The aim was to identify, among 16 crystals of three elements, a crystal whose mean nearest-neighbour distance is 2.59 Å to within 0.04 Å, with each candidate calculated in turn by PET-MAD-S 1.6 in UPET.

The previously known mean atomic masses of the candidates are collected in the following table.

| candidate | structure | mean atomic mass (u) |
|---|---|---|
| WSnO5 | I4mm | 54.6 |
| Ta3WC4 | C2/c | 96.8 |
| LiTaO3 | P2_1/c | 47.2 |
| Ga7AsP6 | Cm | 53.5 |
| Si2Ge3C7 | Cm | 29.8 |
| Zn3Te2S | I4/mmm | 80.6 |
| B2AsN | Cm | 27.6 |
| HfMo2N3 | C2/m | 68.7 |
| AlMoN | P4/nmm | 45.6 |
| CuAu2Sb2 | I4/mmm | 140.2 |
| ZrHf3O8 | Pmm2 | 62.9 |
| InAlN2 | Pmn2_1 | 42.5 |
| Zr2TaC3 | I4/mmm | 66.6 |
| ZrTiO4 | P2/c | 33.8 |
| Zn6AlBi | R-3m | 78.5 |
| TaTlF8 | Amm2 | 53.7 |

The choice among the candidates is guided by earlier results for crystals of three elements, in which a higher mean atomic mass mostly came with a larger mean nearest-neighbour distance. A first calculation for Si2Ge3C7 gives 1.73 Å. With the result below the target, we turned to Zn3Te2S, whose mean atomic mass of 80.6 u is higher, and found 2.57 Å. This matches the target of 2.59 Å within the tolerance, so this crystal is the one in question.